The question is at which strain along [001] under uniaxial stress the band gap of CaTe (rock salt) reaches 2.795 eV, within 0.006 eV. Calculations with G0W0@PBE in ABINIT 10.8.3 answer it. The geometries come from a prior relaxation with PBEsol. Only the settings -2, 0, +1 and +2 % are available for runs.

Run 1: 0 %. Result: 2.748 eV. The value is too low. A single run cannot show the direction. So a second run is made at -2 %, giving 2.679 eV. A linear estimate from the last two runs gives about +1.4 %. The closest setting available is +1 %. The run there gives 2.766 eV. The last two results define a straight line. It meets the target near +2.0 %. The next run is at +2 %, the nearest available setting, and gives 2.795 eV. The tolerance is met. The search concludes with four runs in total.